This work finds, by PBEsol calculations with SIESTA 5.4.2, the pressure for which the lattice parameter c of CaZr2PbO6 (Amm2) equals 7.9811 Å to within 0.0200 Å. We considered exclusively the values 0, 4, 8 and 16 GPa.

At 0 GPa, the initial calculation yields 8.2278 Å. The value so far is too high. Since pressure usually shortens the lattice parameters, the next run uses 8 GPa and gives 7.9860 Å. This value is within the tolerance, and the search stops here after two runs.